The aim is to find the biaxial strain in the (001) plane at which the band gap of RbCaInP2 (P-4m2) reaches 0.87 eV, within 0.01 eV. Calculations with PBEsol+D3(BJ) in GPAW are used to answer this. At settings other than -2.4, -1.2, 0, +1.2 and +2.4 %, no runs could be done.

At 0 %, the first calculation gives 0.93 eV.

This is too high, and one run does not show which way to go, so a second run is made at +1.2 %. It gives 0.87 eV. This meets the target within the tolerance, which ended the search.